Finding the strain along [010] under uniaxial stress at which ZnSnAsP (Pmm2) reaches a target uniaxial stress

Question: at which strain along [010] under uniaxial stress does the uniaxial stress of ZnSnAsP (Pmm2) reach −1.0 GPa, within 0.1 GPa? Calculations with revPBE+D3(BJ) in GPAW 26.7.0 answer it. Runs are possible only at -1, -0.5, +0.5 and +1 %.

The first try uses +1 % and yields 1.0 GPa.

The value so far is too high. Since more stretching needs more tensile stress, the next run uses +0.5 %. It gives 0.5 GPa.

A straight line through the last two results puts the target at roughly −1.00 %. At −1 %, the nearest setting available, the value is −1.0 GPa.

With this result inside the tolerance, the search ends. It takes three runs in all.